### Finding the share of P replaced by As at which ZnSiP2 (I-42d) reaches a chosen mean nearest-neighbour distance

The question is at which share of P replaced by As the mean nearest-neighbour distance of ZnSiP2 (I-42d) reaches 2.3313 Å, to within 0.0050 Å. We answer it by calculation with HSE06 in VASP. The calculations are limited to a fixed set of settings, namely 0, 25, 50, 75 and 100 %, and no values in between are available.

We begin at 0 % and obtain 2.2829 Å. The first run used a setting at one end of the available range, and its value came out too low. Only settings on one side remain, so the next run uses 25 %. It gives 2.2950 Å. The last step went the right way but not far enough, so we go on to 75 %. This gives 2.3295 Å. That meets the tolerance, and we can stop after three runs.